Screening crystals that contain scandium for a target mean nearest-neighbour distance

Goal: among 10 crystals that contain scandium, find one with a mean nearest-neighbour distance of 2.68 Å within 0.03 Å. Each candidate is calculated in turn with PET-OMAD-S using UPET. For guidance, the known mean atomic mass of each candidate appears in the following table.

```json
[
  {"candidate": "Sc4Cu3Ru", "structure": "Im-3m", "mean atomic mass (u)": 58.9},
  {"candidate": "Y2Sc3In3N8", "structure": "Cmm2", "mean atomic mass (u)": 48.1},
  {"candidate": "BaScO3", "structure": "cubic perovskite", "mean atomic mass (u)": 46.1},
  {"candidate": "LaScAl2O6", "structure": "P-3m1", "mean atomic mass (u)": 33.4},
  {"candidate": "Sc2AlBP4", "structure": "Pm", "mean atomic mass (u)": 31.4},
  {"candidate": "Y3Sc4N7", "structure": "Cm", "mean atomic mass (u)": 38.9},
  {"candidate": "ScAl2N3", "structure": "Cm", "mean atomic mass (u)": 23.5},
  {"candidate": "Sc2ZnO4", "structure": "spinel", "mean atomic mass (u)": 31.3},
  {"candidate": "Sc2Al3Ga3N8", "structure": "Pm", "mean atomic mass (u)": 30.8},
  {"candidate": "ScBN2", "structure": "R3m", "mean atomic mass (u)": 20.9}
]
```

For crystals that contain scandium, a higher mean atomic mass has mostly gone with a larger mean nearest-neighbour distance in earlier results. The choice is guided by that.

1. A first calculation, for ScAl2N3, returns 1.92 Å.
2. Too low. Turning to a higher mean atomic mass, the next candidate is Y2Sc3In3N8 (48.1 u), which gives 2.26 Å.
3. Below target, so the search moves to a higher mean atomic mass: Sc4Cu3Ru at 58.9 u gives 2.77 Å.

Outcome: no crystal found. The results and the guiding rule point to a mean atomic mass between 48.1 u and 58.9 u for the wanted crystal, with 2.68 Å as the aim, yet no untried candidate lies in that interval. Runs made: three runs. Closest result: 2.77 Å, for Sc4Cu3Ru.